We look for a crystal among 9 crystals of space group I-4 with a minimum direct gap of 1.0 eV, to within 0.2 eV. Each run covers one candidate, with r2SCAN in the unnamed plane-wave code. For each candidate, the mean nearest-neighbour distance from earlier calculations is listed below.

```
candidate	mean nearest-neighbour distance (Å)
CsSb4F13	2.0433
GaAgSiSe4	2.3596
BeAg2SnSe4	2.3872
InCu2BSe4	2.2406
MgCu2SnS4	2.3408
LiAuRe2O8	1.8475
BaCaW2O8	1.9216
ZnSnPbSe4	2.5655
ScPO4	1.6008
```

In earlier results for crystals of space group I-4, the minimum direct gap is mostly smaller where the mean nearest-neighbour distance is larger. This is used to pick candidates.

Run 1, MgCu2SnS4: 0.7 eV. The value falls short, so we choose a smaller mean nearest-neighbour distance. InCu2BSe4, with 2.2406 Å, gives 1.0 eV. With the target, 1.0 eV, met, this is the crystal sought. The search ends after two runs.